### Locating a target bulk modulus among crystals that contain tantalum

The search is for a crystal among 11 crystals that contain tantalum whose bulk modulus is 293.2 GPa, within 5.0 GPa. Candidates are calculated one at a time with revPBE in SIESTA 5.4.2.

For each candidate the volume per atom is already known from earlier work of this kind and appears in the table that follows.

| candidate | structure | volume per atom (Å³) |
|---|---|---|
| TiTaC2 | P4/mmm | 10.866 |
| TaNbC2 | P4/mmm | 11.364 |
| TaC | WC type | 11.718 |
| TaC | zinc blende | 14.220 |
| TaNb | CsCl type | 18.469 |
| BaTaO3 | cubic perovskite | 14.210 |
| TaIrO4 | Cmmm | 11.648 |
| TaC | P6_3/mmc | 13.289 |
| TaNb | Cmmm | 18.496 |
| TaC | NiAs type | 11.907 |
| TaC | rock salt | 11.319 |

Previous results for crystals that contain tantalum show volume per atom and bulk modulus mostly moving in opposite directions, those with a larger volume per atom having a lower bulk modulus. This guides the selection.

1. First, TaC (rock salt) is calculated. Its bulk modulus comes out as 318.4 GPa.
2. Since the value is too high, TaC (NiAs type) is chosen next for its larger volume per atom of 11.907 Å³. It yields 296.1 GPa.

This crystal meets the target, and the search ends after two runs.